Using VASP 6.6.1 with PBEsol, we search for the pressure that gives Ag (R-3m) a lattice parameter c of 20.92 Å, accepting any result within 0.02 Å of this value. The setup permits computations at 0, 2, 4 and 8 GPa, and no further settings are included in the series.

A first calculation at 8 GPa gives a value of 20.63 Å.

As the current result is too low and pressure usually shortens the lattice parameters, the search continues on the side this indicates, with 4 GPa. That run gives 20.82 Å.

Fitting a straight line to the last two results suggests a setting of about 1.9 GPa. The run at 2 GPa, which is closest to this estimate, gives 20.92 Å.

Since this falls inside the tolerance, the search ends, after three runs in total.